Using the unnamed code with PBE, we look for the share of As replaced by P at which the lattice parameter b of Al5GaAs6 (C2/m) comes to 3.604 Å, to within 0.006 Å. Runs are possible only at 0, 16.7, 66.7, 83.3 and 100 %.

At 66.7 %, the first run gives 3.641 Å. That is too high, and one run does not show which way to go, so a second run follows at 16.7 %. It gives 3.740 Å. Following a straight line through the last two runs leads to about 85 %. At 83.3 %, nearest to that, the result is 3.618 Å. Since the last step fell short, the next run goes further, to 100 %, and gives 3.604 Å. This falls within the tolerance, so the search for 3.604 Å ends with four runs.

Run log, in chronological order:

```
share replaced (%)	b (Å)
66.7	3.641
16.7	3.740
83.3	3.618
100	3.604
```